# Finding a crystal of a chosen elastic constant C44 among crystals of space group P-3m1 that contain sulfur

Target: an elastic constant C44 of 90 GPa, within 3 GPa, among 8 crystals of space group P-3m1 that contain sulfur. Each candidate is calculated in turn with SevenNet-l3i5 in SevenNet. Earlier calculations give the following values of mean nearest-neighbour distance for the candidates.

```
candidate  mean nearest-neighbour distance (Å)
Nb4BPS2                                 2.4230
Sc2GaInS6                               2.5447
Gd8Se3SO8                               2.4488
ScGa2InS6                               2.4718
In3Te2S                                 2.9938
Ga3Te2S                                 2.7815
Al3Te2S                                 2.7526
ScTaS2                                  2.5639
```

The choice was guided by earlier results for crystals of space group P-3m1 that contain sulfur: where the mean nearest-neighbour distance is larger, the elastic constant C44 is mostly lower. The first candidate is Gd8Se3SO8, with an elastic constant C44 of 56 GPa. Too low. Next comes Nb4BPS2, whose mean nearest-neighbour distance is smaller (2.4230 Å). Result: 90 GPa. This crystal is the one sought, and the search ends.